Among 10 crystals that contain silicon, I search for a transverse speed of sound of 2.032 km/s within 0.060 km/s, using rigid-ion Morse in LAMMPS for one candidate after another.

I list below the volume per atom of each candidate, as known from earlier calculations.

```
candidate    structure  volume per atom (Å³)
SrZnSi2O6         C2/c                  11.7
Ba2SiGeO6         P2_1                  17.1
Mg4SiSnO8         P2/m                  10.3
Zr2TiSiO8         C2/m                  11.1
Si3GeO8             C2                  14.5
SiO2            rutile                   8.4
TiZn3NiSiO8        R3m                  10.0
MgZn3Si4O12         C2                  11.1
SiSn3O8           P2/m                  11.0
ZrTiSiSnO8         P-1                  10.8
```

In earlier results for crystals that contain silicon, the transverse speed of sound mostly falls as the volume per atom rises, so a larger volume per atom points to a lower transverse speed of sound. I picked candidates on that basis. My first calculation is for TiZn3NiSiO8 and gives 3.959 km/s. Too high, so next comes Si3GeO8 with a larger volume per atom of 14.5 Å³, giving 3.426 km/s. To bring the value down, I pick Ba2SiGeO6, with a larger volume per atom (17.1 Å³), and get 2.024 km/s. This crystal meets the target of 2.032 km/s, which ends the search.